Which of 14 crystals that contain sulfur has a minimum direct gap of 0.570 eV, within 0.090 eV? To answer this, PBEsol calculations in GPAW were run for one candidate at a time. The mean atomic mass of each candidate was already known and is listed below.

| candidate | mean atomic mass (u) |
|---|---|
| Zr3TiS8 (Pmm2) | 48 |
| Zn6Cd2TeSeS6 (Pm) | 64 |
| Bi2Sb2Te3S3 (Cm) | 114 |
| Al2S3 (I4_1md) | 30 |
| ScInCu2S4 (I-4) | 52 |
| MgAg2SnS4 (I-4) | 61 |
| KInS2 (I-42d) | 55 |
| MgHfS3 (P4mm) | 60 |
| Mg3ZnS4 (Cm) | 33 |
| AgBi2S3Br (P2_1/m) | 100 |
| Al2SeS (Pmn2_1) | 41 |
| SnS2 (I4/m) | 61 |
| BaHfS3 (I4/mcm) | 82 |
| GeSeS (P1) | 61 |

Earlier results for crystals that contain sulfur showed that those with a higher mean atomic mass mostly had a smaller minimum direct gap. This trend guided the choice of candidates.

Candidate 1, ScInCu2S4, gave a minimum direct gap of 1.191 eV.

Since the value exceeded the target, Zn6Cd2TeSeS6 was chosen for its higher mean atomic mass of 64 u. Its result was 0.552 eV.

This crystal met the target, so the search stopped here.